Among 12 crystals that contain tantalum, one with a transverse speed of sound of 2.088 km/s, within 0.090 km/s, was to be found. Candidates were calculated one at a time with PBEsol in the unnamed code.

The table below gives the mean nearest-neighbour distance for each candidate, as obtained in earlier calculations.

\begin{tabular}{lrr}
\hline
candidate & structure & mean nearest-neighbour distance (Å) \\
\hline
TaMo2N3 & R32 & 2.18 \\
TaNbRuC & P-6m2 & 2.31 \\
Ta3Mo5 & Im-3m & 2.75 \\
TaNb & Cmmm & 2.84 \\
LaTaGe2O8 & I-4m2 & 1.84 \\
Ta3Pt & Pm-3n & 2.64 \\
TiTa & Cmmm & 2.81 \\
HfTaN & P4/nmm & 2.19 \\
TaVN & P3m1 & 2.05 \\
Ta2Nb3 & R-3m & 2.80 \\
Ta2NbN3 & Amm2 & 2.21 \\
Ta2BP & R-3m & 2.34 \\
\hline
\end{tabular}

Among crystals that contain tantalum, earlier results indicate that the transverse speed of sound is mostly lower where the mean nearest-neighbour distance is larger. This served as a guide in the search.

1. A value of 3.307 km/s was obtained for Ta2BP, the first candidate.
2. To bring the result down, TaNb was taken next, as its mean nearest-neighbour distance of 2.84 Å is larger. It gave 2.060 km/s.

This agrees with the target of 2.088 km/s within the tolerance, and the search was concluded with this crystal. In total, two runs were made.